At what share of Zn replaced by Mg does Zn3CdSe2S2 (Cmm2) have a mean nearest-neighbour distance of 2.39 Å, within 0.01 Å? PBEsol runs in VASP 6.6.1 are used to find out. At 0, 33.3, 66.7 and 100 % a run is possible, and at no other setting.

The first run, at 33.3 %, gives 2.41 Å. Too high so far. With a single point the direction is unknown, so 66.7 % is tried next, giving 2.43 Å. Moving that way was a mistake. A run at 0 %, on the other side, yields 2.39 Å. Close enough to 2.39 Å. The search stops after three runs.